## Screening crystals that contain lanthanum by net spin moment per atom

Question: which of 8 crystals that contain lanthanum has a net spin moment per atom of 0.30 μB, within 0.02 μB? The net spin moment per atom is calculated one candidate at a time with WC in SIESTA. Before the calculations, each structure was relaxed using PBE. Known densities of states near the Fermi level of the candidates, from earlier calculations:

| candidate | structure | DOS within 0.2 eV of the Fermi level (states/eV per atom) |
|---|---|---|
| KLaV2O6 | P4/mmm | 0.312 |
| LaMn2Si2 | I4/mmm | 0.619 |
| LaCoPO | P4/nmm | 0.327 |
| LaNiO3 | R-3c | 0.377 |
| LaFeO3 | R-3c | 0.524 |
| LaFeSO2 | P4/mmm | 0.534 |
| LaCo5 | P6/mmm | 1.658 |
| KLaCr2O6 | P4/mmm | 0.478 |

The choice of candidates follows a trend seen earlier for crystals that contain lanthanum. Those with a higher density of states near the Fermi level mostly have a larger net spin moment per atom.

1. Starting with LaNiO3: 0.09 μB.
2. Too low. LaMn2Si2, whose density of states near the Fermi level is 0.619 states/eV per atom, is higher in density of states near the Fermi level and gives 0.74 μB.
3. Drawing a straight line through the last two results gives about 0.455 states/eV per atom for the density of states near the Fermi level. Of those left, KLaCr2O6 (0.478 states/eV per atom) is nearest: 0.40 μB.

Outcome of the search: no match. By the guiding rule and the data, the wanted density of states near the Fermi level lies between 0.377 states/eV per atom and 0.478 states/eV per atom, and no untried candidate has a value between these two. Runs made: three runs. Closest value: 0.40 μB, for KLaCr2O6.